### Search among crystals that contain caesium for a crystal with the wanted band gap

We are looking for a crystal with a band gap of 6.41 eV, give or take 0.20 eV, among 12 crystals that contain caesium. Each candidate is calculated in turn with mBJ, using VASP. Before these calculations, all structures were relaxed with PBE.

For guidance, the known mean atomic mass of each candidate:

| candidate | structure | mean atomic mass (u) |
|---|---|---|
| CsRbCdSnI6 | P2/m | 121 |
| Cs2KGaF6 | Fm-3m | 49 |
| Cs2PdC2 | P-3m1 | 79 |
| CsAlTeSe | Fmmm | 92 |
| CsClO3 | R3m | 43 |
| CsAu3S2 | P-3m1 | 131 |
| Cs4GaB3Se12 | P1 | 79 |
| CsTlPb2F6 | R3 | 87 |
| CsAgF2 | R-3m | 70 |
| CsAsH2O4 | P2_1/m | 34 |
| Cs2Pd3Se4 | Fmmm | 100 |
| CsLi2AuS2 | C2/m | 68 |

The choice is steered by earlier results for crystals that contain caesium, in which mean atomic mass and band gap mostly move in opposite directions, a higher mean atomic mass going with a smaller band gap.

A first run on CsTlPb2F6 returns a band gap of 4.90 eV. Too low. Moving to a lower mean atomic mass, we try CsLi2AuS2 (68 u), which gives 3.79 eV. CsLi2AuS2 does not follow the rule of thumb: its result is further from the target. Mean atomic mass alone is not enough to guide the choice, and we go on. Since that is too low, CsAsH2O4 is run next for its lower mean atomic mass (34 u). It gives 6.30 eV. This is the crystal we were looking for, so the search stops here.